# Selection by minimum direct gap among crystals of space group I-42d

The search concerns which of 10 crystals of space group I-42d has a minimum direct gap of 2.155 eV to within 0.100 eV. Candidates are evaluated one by one using PBEsol in Quantum ESPRESSO. Values of the mean nearest-neighbour distance from earlier calculations are given below for all candidates.

| candidate | mean nearest-neighbour distance (Å) |
|---|---|
| ZnGeAs2 | 2.439 |
| CdCN2 | 1.470 |
| B2PN | 1.705 |
| CaSiN2 | 1.920 |
| MgCdTe2 | 2.793 |
| CuBS2 | 2.013 |
| ZnGeP2 | 2.334 |
| GaAlAs2 | 2.455 |
| LiPN2 | 1.754 |
| Mg2TeSe | 2.632 |

The choice of candidates is guided by earlier results for crystals of space group I-42d, in which those with a larger mean nearest-neighbour distance mostly show a smaller minimum direct gap.

A value of 0.148 eV is obtained for ZnGeAs2, the first candidate. As the result is too low, B2PN is calculated next, its mean nearest-neighbour distance of 1.705 Å being smaller. It yields 2.210 eV. The target of 2.155 eV is thus met by this crystal, and no further candidates were examined.